### Tuning the volume per atom of MgSe (wurtzite) by strain along [11-20] under uniaxial stress

The question is which strain along [11-20] under uniaxial stress gives MgSe (wurtzite) a volume per atom of 26.070 Å³, allowing a deviation of 0.010 Å³. I answer it with VASP 6.6.1, at the HSE06 level. The available settings are limited to -2.25, -1.5, -0.75 and 0 %. No other settings can be run.

I start at 0 % and obtain 26.277 Å³. I next try -1.5 %, because the current value is too high and stretching a crystal usually gives it more volume. The run gives 26.144 Å³. The linear estimate through the last two points is -2.33 %. Taking the nearest available setting, -2.25 %, I obtain 26.070 Å³. This is within the tolerance, so I stop here.